We determine the thickness of a film with (11-20) faces at which the work function of SnPb (R-3m) reaches 3.820 eV within 0.004 eV, using PBEsol calculations in VASP. Calculations are available only at the following settings: 5.1, 6.8, 8.5 and 10.2 Å.

Starting at 8.5 Å, the calculation returns 3.828 eV. Since the value is too high and its dependence on the setting is unknown, a second point at 10.2 Å is calculated: 3.817 eV. This meets the target of 3.820 eV within tolerance, and the search stops.